Exercise: find the pressure for which the lattice parameter a of Al2BN3 (P3m1) equals 2.925 Å to within 0.003 Å. We use PET-OMAD-S, as implemented in UPET 0.3.1. Only the settings 0, 3, 6, 9 and 12 GPa are available for the calculations.

We begin at 0 GPa. The result is 2.939 Å. We have a value that is too high. It is known that pressure usually shortens the lattice parameters. That points the search toward 3 GPa. With 3 GPa we obtain 2.925 Å. The result agrees with the target 2.925 Å within the tolerance. We stop after two runs.